This record asks which of 9 films with (11-20) faces that contain phosphorus has a work function of 4.1 eV, to within 0.1 eV. The work function is calculated for one candidate at a time with PBE in GPAW.

Previous calculations supply the mean nearest-neighbour distance of each candidate, shown in the table that follows.

```
candidate       crystal structure    film  mean nearest-neighbour distance (Å)
TaP(11-20)                WC type  11.6 Å                                 2.51
ZnGeAsP(11-20)                R3m   6.0 Å                                 2.38
TaNbP2(11-20)               P-6m2   6.6 Å                                 2.48
ZnSnAsP(11-20)                R3m   6.2 Å                                 2.46
Ti2PBr(11-20)               P-6m2   6.7 Å                                 2.47
BaAl2P2(11-20)           P6_3/mmc   6.0 Å                                 2.51
BP(11-20)                    R-3m   4.8 Å                                 1.80
CuSi2P3(11-20)               P3m1   7.5 Å                                 2.24
Al4P2S3(11-20)              P-6m2  11.3 Å                                 2.29
```

Earlier work on films with (11-20) faces that contain phosphorus suggests that their mean nearest-neighbour distances and work functions mostly move in opposite directions, a larger mean nearest-neighbour distance going with a smaller work function. That guided the selection here.

1. BP(11-20) is calculated first and gives 5.4 eV.
2. With the result too high, the next choice is Al4P2S3(11-20), which has a larger mean nearest-neighbour distance (2.29 Å). The calculation gives 4.9 eV.
3. The value is above the target, so TaP(11-20) is chosen for its larger mean nearest-neighbour distance of 2.51 Å. Its result is 4.2 eV.

As this is close enough to the target of 4.1 eV, no further crystals were examined.